This part searches for a value of the biaxial strain in the (001) plane that brings the strain normal to the plane of Ba2CaWO6 (Fm-3m) to −0.40 %. Results within 0.08 % count as a match. The method is PBEsol, and the program is SIESTA 5.4.2. Runs are possible only at the following settings: -1.6, -0.8, +0.8 and +1.6 %.

The first calculation is at −1.6 %. The result is 0.80 %. So far the result is too high. Since a crystal that is stretched in a plane usually gets thinner across it, the next setting should be +0.8 %. The run with +0.8 % gives −0.38 %. This value is close enough to −0.40 %. No further runs are needed.